# The minimum direct gap as a criterion for choosing among crystals that contain germanium

There are 10 crystals that contain germanium to choose from. We look for one with a minimum direct gap of 0.45 eV, within 0.05 eV, calculating one candidate at a time with PBE in CP2K.

The table below lists the volume per atom of each candidate, as known from earlier calculations.

```
candidate       structure  volume per atom (Å³)
Si7Ge3               Imm2                 21.38
Ge3SnSe2S2           Imm2                 23.86
TiPtGe       half-Heusler                 17.98
Si3Ge5              P-43m                 22.52
Ge8Te3Se3S2          Pmm2                 24.94
CaGeCS               Pmm2                 20.31
Si3Ge4Sn             Pmm2                 23.84
GeO2               P6_422                 16.88
GeSn5O6                Cm                 18.83
SiGe                P-6m2                 22.05
```

Among crystals that contain germanium, a larger volume per atom has in earlier results mostly gone together with a smaller minimum direct gap. The search draws on this tendency. The first candidate is TiPtGe. Its minimum direct gap comes out as 1.75 eV. The next candidate, Si3Ge5, has a larger volume per atom of 22.52 Å³, since the last result was too high. It gives 0.54 eV. Since the value is too high, the next candidate should have a larger volume per atom. For Si3Ge4Sn (23.84 Å³), the result is 0.44 eV. This meets the target of 0.45 eV within the tolerance. The crystal sought has been found after three runs.